Determination of the pressure required for a given volume per atom of GaN (zinc blende)

For GaN (zinc blende), the pressure is sought at which the volume per atom equals 11.76 Å³ within a tolerance of 0.01 Å³. The calculations use PET-OMat-S in UPET. At settings other than 0, 1.5, 3 and 4.5 GPa, no runs could be done.

Starting at 1.5 GPa, one obtains 11.65 Å³. It is known that pressure lowers the volume per atom. With the current value too low, the search therefore moves to 0 GPa, where the result is 11.76 Å³. This lies within the tolerance, and the search ends after two runs.